Finding the pressure that gives Sn (diamond) the mean nearest-neighbour distance I want

Which pressure brings the mean nearest-neighbour distance of Sn (diamond) to 2.804 Å, within 0.006 Å, can be answered with MACE-MPA-0 calculations in MACE, and that is what was done here. The calculations can only be done at 0, 1.5, 3 and 6 GPa, not at values in between.

The search begins at 0 GPa, which gives 2.854 Å. At this point the result is too high. We know that pressure usually brings the atoms closer together, so the search moves to 3 GPa, and that run gives 2.791 Å. The target is bracketed by the runs at 0 GPa and 3 GPa. Trying 1.5 GPa, which lies between the two, gives 2.819 Å. The search ends without a match. Between 1.5 GPa and 3 GPa, two adjacent settings, the result passes through 2.804 Å, but neither falls within the tolerance. The nearer of the two is 3 GPa, giving 2.791 Å, and a linear estimate places the target near 2.3 GPa.